Finding the biaxial strain in the (10-10) plane that gives CrInO3 (R3c) a chosen in-plane stress

The question is which biaxial strain in the (10-10) plane brings the in-plane stress of CrInO3 (R3c) to 2.6 GPa, within 0.5 GPa. Runs with MACE-MPA-0 in MACE 0.3.16 are used to find it. The calculations are available only at the following settings: -2, -1, +1 and +2 %.

The initial setting is +2 %. It gives 5.1 GPa. It is known that more stretching needs more tensile stress. With the current value too high, this fixes the side on which the next setting lies. The run at -1 % gave -2.7 GPa.

Following a straight line through the two latest results, the target should lie near +1.0 %. The run is made at +1 % and yields 2.6 GPa. The target was 2.6 GPa, and this result lies within the tolerance. The search therefore ends.